Finding the biaxial strain in the (100) plane that gives Ge3Sn (P-4m2) the density I want

The aim is to locate the biaxial strain in the (100) plane for which the density of Ge3Sn (P-4m2) comes to 5.255 g/cm³ within 0.010 g/cm³, using MACE-MPA-0 in MACE. Runs are only possible at -2, -1, 0, +1 and +2 %, so the answer has to come from one of those settings.

Starting at 0 %, the calculation yields 5.362 g/cm³.

The value so far is too high, and since stretching a crystal usually lowers its density, the next setting to try is +1 %, which gives 5.297 g/cm³.

Drawing a straight line through the two most recent points puts the target near +1.6 %, so the next run is at +2 %, the closest setting available, and it yields 5.231 g/cm³.

Both +1 % and +2 % were run, and the target of 5.255 g/cm³ sits between their results, but neither is close enough to count. Of the two, +2 % is closer at 5.231 g/cm³. Drawing a straight line between the two results gives an estimate of about +1.6 %.